For Cu2AgSn (Pmn2_1), the biaxial strain in the (001) plane yielding a strain normal to the plane of −0.51 % to within 0.10 % is sought. PET-OMAD-S calculations with UPET are used for this purpose. The accessible settings were limited to -1, -0.5, +0.5 and +1 %, and no intermediate values were considered.

The first run, at +1 %, gives −1.01 %. The value obtained so far was too low. Since a crystal that is stretched in a plane usually gets thinner across it, the search was moved to −0.5 %, where 0.60 % was obtained. The target is estimated at roughly +0.53 % by a straight line through the last two points. The calculation is performed at the nearest available setting, +0.5 %, giving −0.53 %. The tolerance is therefore satisfied, and the search was completed after three runs.